I ran PBEsol in VASP 6.6.1 to find the biaxial strain in the (11-20) plane at which NiAuPdSn (P3m1) reaches a mean nearest-neighbour distance of 2.4923 Å. The tolerance was 0.0010 Å. The settings available to me are -3, -2, -1 and 0 %, and nothing in between.

At 0 %, the first result is 2.5066 Å.

The current value is too high. The relevant fact here is that stretching a crystal usually moves its atoms apart. Following it, the next setting is −2 %. That run gives 2.4930 Å.

At −2 % I get 2.4930 Å, which is within tolerance. That ends the search after two runs.